Using PBEsol in VASP, I look for the share of Cd replaced by Hg at which the lattice parameter a of CdCN2 (R-3m) equals 6.19 Å, within 0.01 Å. Keep in mind that the calculations cover just 0, 33.3, 66.7 and 100 %. Values in between were not computed.

At 0 %, the first result is 6.12 Å.

Too low on the first run, at a setting that cannot be pushed further: so the remaining candidates all lie on one side. The next run uses 66.7 % and gives 6.25 Å.

According to a linear estimate from the last two runs, about 36 % should hit the target. The nearest available choice is 33.3 %. It yields 6.19 Å.

That is within the tolerance, which ends the search.

All runs from this section appear in the table below, in the same order as I made them.

| share replaced (%) | a (Å) |
|---|---|
| 0 | 6.12 |
| 66.7 | 6.25 |
| 33.3 | 6.19 |